## PbSe (rock salt): adjusting biaxial strain in the (110) plane to reach a wanted mean nearest-neighbour distance

To see at which biaxial strain in the (110) plane PbSe (rock salt) attains a mean nearest-neighbour distance of 3.060 Å, within 0.002 Å, we run a sequence of calculations with PET-OMAD-S in UPET. We should keep in mind that runs can only be made at the following settings: -2.4, -1.2, 0, +1.2 and +2.4 %.

A first run at −2.4 % yields 2.979 Å.

The value so far is too low. Since stretching a crystal usually moves its atoms apart, the next setting should lie on the side this indicates, and so we take −1.2 %, which gives 3.016 Å.

The straight line through the two most recent results crosses the target close to +0.2 %. So we run at 0 %, the nearest setting, and get 3.052 Å.

The last step went the right way but not far enough, so we go on to +1.2 %. This gives 3.055 Å.

From a linear estimate based on the last two runs, the target should lie near +3.2 %. The run at +2.4 %, as close as the settings allow, gives 3.059 Å.

With this the target of 3.060 Å is reached within the tolerance, and the search ends after five runs.